# Pressure as a handle on the Debye temperature of BeSO4 (I-4)

We look for the pressure at which BeSO4 (I-4) has a Debye temperature of 600.81 K, within 7.00 K, using PBEsol in Quantum ESPRESSO 7.5. We can run the calculations at 0, 4, 8, 12 and 16 GPa, and at no other settings.

We start at 0 GPa and obtain 526.27 K. An extreme setting was used first, and the result was too low. The remaining candidates all lie on one side of it. Next is 8 GPa, with a result of 596.29 K. That is within the tolerance, which ends the search after two runs.